Screening point defects in crystals that contain nitrogen by change in volume per atom

Among 12 point defects in crystals that contain nitrogen, which has a change in volume per atom of 5.2 %? We accept a deviation of 0.4 %. The change in volume per atom comes from SCAN calculations in VASP 6.6.1, one candidate at a time.

We already know the distances to the site's neighbours from earlier calculations. They are:

```
candidate,crystal structure,defect,mean distance to neighbours (Å)
NbN,WC type,"Zr-doped, cell of 36 atoms",2.270
Nb2PN,P6_3/mmc,25% Se,2.783
Ta3Nb5N8,P3m1,12.5% O,2.300
Zr3HfC2N2,Cm,25% S,2.490
TaNbN2,P-3m1,25% S,2.511
Ti3CN2,P-3m1,"Cl-doped, cell of 24 atoms",2.386
VMo3N4,P-3m1,"25% F, −1% biaxial strain in the (0001) plane",2.498
HfNbCN,R3m,"Mo-doped, cell of 28 atoms",2.261
InN,wurtzite,25% Cd,2.217
In4Sb3N,P-4m2,25% Cd,2.361
CsCSN,Pnma,25% B,1.317
Ta3W3N4,P4mm,25% O,2.226
```

Earlier results on point defects in crystals that contain nitrogen show distance to the site's neighbours and change in volume per atom rising together in most cases. So a larger distance to the site's neighbours points to a larger change in volume per atom.

We start with Ta3Nb5N8 with 12.5% O, which gives 0.4 %.

Since the value is too low, the next candidate has a larger distance to the site's neighbours. That is TaNbN2 with 25% S, with 2.511 Å. Its result is 9.6 %.

A linear estimate from the last two points gives a distance to the site's neighbours of about 2.410 Å. Of those left, Cl-doped Ti3CN2 comes nearest, with 2.386 Å. It gives 5.1 %.

That matches the target of 5.2 %. The search ends here.